The task is to find which of 9 lead-doped crystals that contain platinum has a substitution energy of 1.92 eV, within 0.09 eV. The substitution energy is calculated for one candidate at a time with PET-OMat-S in UPET 0.3.1.

Values of change in volume per atom for each candidate, from earlier calculations, are listed below.

\begin{tabular}{lrrr}
\hline
candidate & crystal structure & defect & change in volume (\%) \\
\hline
PtBi & NiAs type & Pb-doped, cell of 32 atoms & -0.077 \\
Al3CuPt & P-3m1 & Pb-doped, cell of 30 atoms & 2.844 \\
MnPtSb & half-Heusler & Pb-doped, cell of 24 atoms & 0.442 \\
Pt2WMo & Pmm2 & Pb-doped, cell of 32 atoms & 1.728 \\
CdPt3 & Cu3Au type & Pb-doped, cell of 32 atoms & 0.815 \\
AlPt3 & I4/mcm & Pb-doped, cell of 32 atoms & 2.044 \\
Ni2Pt2SiGe3 & Pm & Pb-doped, cell of 32 atoms & 3.739 \\
BaPtSb & P-6m2 & Pb-doped, cell of 24 atoms & 0.854 \\
Fe6PdPt & P4/mmm & Pb-doped, cell of 32 atoms & 1.635 \\
\hline
\end{tabular}

The selection uses a trend from earlier results for lead-doped crystals that contain platinum: where the change in volume per atom is larger, the substitution energy is mostly higher.

1. For Pb-doped MnPtSb, the first candidate, the calculated substitution energy is 0.87 eV.
2. Since the value is below the target, Pb-doped Fe6PdPt is chosen next for its larger change in volume per atom of 1.635 %. It yields 2.25 eV.
3. Since the value is above the target, Pb-doped BaPtSb is chosen next for its smaller change in volume per atom of 0.854 %. It yields 1.12 eV.

The search ends without a match. Based on the results so far and the selection rule, the wanted crystal should have a change in volume per atom between 0.854 % and 1.635 %, but none of the remaining candidates falls in that range. The closest result was that of Pb-doped Fe6PdPt, at 2.25 eV.